Target: an effective hole mass of 0.939 mₑ, within 0.070 mₑ, for one of 13 crystals of space group C2/m. Calculations are done one at a time with PBEsol in the unnamed code. Listed here: band gap for every candidate, taken from earlier calculations.

| candidate | band gap (eV) |
|---|---|
| Nb2Mn2O7 | 0.97 |
| YGaO3 | 2.87 |
| YIn4N5 | 0.44 |
| LiCu7O4 | 0.93 |
| Mg2ZnC3N6 | 2.88 |
| TlCu7O4 | 0.48 |
| ZrIn2F6 | 2.66 |
| Ca2LaTaO6 | 3.41 |
| BaSrCd4P4 | 0.76 |
| NaAl3Ag2O6 | 1.31 |
| SrCa4O5 | 3.44 |
| GeSn3O8 | 0.92 |
| Sc2Al3GaN6 | 1.65 |

Guide for the choice: in earlier results for crystals of space group C2/m, band gap and effective hole mass mostly rise together.

The first calculation, for Sc2Al3GaN6, gives 0.516 mₑ. The result is below target. Next comes ZrIn2F6, whose band gap is larger at 2.66 eV, and it gives 0.893 mₑ. This crystal fits the target, and the search ends after two runs.